Calculations with PBE, run in VASP, are used here to find the pressure that brings the Poisson's ratio of Mg2Ge (antifluorite) to 0.1946 within 0.0020. Runs are possible at 0, 1.5, 3 and 4.5 GPa, and at no other settings.

To begin with, a calculation at 0 GPa yields 0.1678. A shortfall at the very edge of the range tells us where not to look. The search therefore continues on the one remaining side with 1.5 GPa, which returns 0.1821.

The last two points, joined by a straight line, suggest about 2.8 GPa. Taking the nearest setting, 3 GPa, the result is 0.1954. That is within the tolerance, so the search ends after three runs.